Determination of the pressure that yields a prescribed density in RbBr (rock salt)

A sequence of runs with PBEsol in CP2K is carried out to identify the pressure at which the density of RbBr (rock salt) equals 3.637 g/cm³ within 0.040 g/cm³. The settings considered here are restricted to 0, 1.5, 3 and 4.5 GPa.

An initial run is made at 0 GPa and results in 3.356 g/cm³.

It is known that pressure raises the density. With the current value too low, the calculation was therefore repeated at 1.5 GPa, which yielded 3.663 g/cm³.

With this value, the target of 3.637 g/cm³ is met within the tolerance, so the search was ended after two runs.